The aim was to find which of 10 crystals of space group P4/mmm had a Young's modulus of 107.26 GPa, within 10.00 GPa. The Young's modulus was calculated with PBEsol in VASP, one candidate at a time. Earlier calculations had already given the mean nearest-neighbour distance of every candidate. These values were as follows.

```
candidate,mean nearest-neighbour distance (Å)
CaLa,3.6239
PtRh,2.7197
Hf2NiRu,2.7401
Li5HfAs2N,2.2328
CsScBr2Cl,2.8237
HfTaGe2,2.6337
Y2SeS,2.7894
AuPd2Sn,2.8287
ZrInN2,2.3013
ZrVC2,2.1897
```

Since earlier results for crystals of space group P4/mmm had mostly paired a larger mean nearest-neighbour distance with a lower Young's modulus, this relation was used to pick the next candidate.

The search started with HfTaGe2, for which the result was 164.33 GPa. The value lay above the target. CsScBr2Cl, with a larger mean nearest-neighbour distance of 2.8237 Å, was calculated next and gave 47.45 GPa. A linear estimate from the last two results placed the target near a mean nearest-neighbour distance of 2.7265 Å. The closest remaining candidate was PtRh, at 2.7197 Å, which gave 330.20 GPa. The linear estimate from the last two results pointed to a mean nearest-neighbour distance of about 2.8017 Å, and Y2SeS, whose mean nearest-neighbour distance was 2.7894 Å, came closest of the remaining crystals. It gave 105.74 GPa. This was the crystal that had been looked for, and the search ended.